**Screening crystals that contain hydrogen by band gap**

The target is a band gap of 4.17 eV, with a tolerance of 0.20 eV, among 12 crystals that contain hydrogen. Each candidate is calculated separately with rev-vdW-DF2 in VASP 6.6.1. The table lists the mean nearest-neighbour distance for each candidate, as obtained in earlier calculations.

| candidate | structure | mean nearest-neighbour distance (Å) |
|---|---|---|
| As3H5O10 | P-1 | 1.3243 |
| ScHO2 | P2_1/m | 1.5413 |
| MgP2H8 | P-3m1 | 1.5803 |
| CuSbH4 | Cmmm | 1.7557 |
| PdAs6H12O4 | C2/m | 1.4609 |
| ScAuH2F2 | R3m | 1.9317 |
| H2O | Cmc2_1 | 1.0088 |
| GeH | P-3m1 | 1.5510 |
| Mg3H4O5 | P-3m1 | 1.3474 |
| HBr | Cmc2_1 | 1.4720 |
| HO | P4_12_12 | 1.0124 |
| MgGa2H8 | P-3m1 | 1.6184 |

For crystals that contain hydrogen, earlier results link a larger mean nearest-neighbour distance to a smaller band gap in most cases. This is used to pick the next candidate. I started with PdAs6H12O4 and got a band gap of 1.17 eV. That is too low, so the next pick has a smaller mean nearest-neighbour distance: H2O, with 1.0088 Å. It gives 5.29 eV. The last result lies above the target. Going to a larger mean nearest-neighbour distance, the choice is HO with 1.0124 Å, giving 4.04 eV. The value is acceptably close to 4.17 eV, which makes this crystal the answer.